Finding the right strain along [100] under uniaxial stress for a chosen volume per atom in BaSn2PbO6 (P4/mmm)

At which strain along [100] under uniaxial stress does the volume per atom of BaSn2PbO6 (P4/mmm) reach 13.805 Å³, within 0.007 Å³? Calculations with PBEsol in VASP can answer this. Runs were possible at a fixed set of settings only. These were -1, -0.5, 0, +0.5 and +1 %.

A first calculation at +0.5 % gives 13.871 Å³. The current value is too high. Here the physics helps, since stretching a crystal usually gives it more volume. The next setting is therefore 0 %. It gives 13.836 Å³. Draw a straight line through the last two points. It reaches the target near -0.44 %. At -0.5 %, the nearest option, the result is 13.802 Å³. The target is reached, and the search ends after three runs.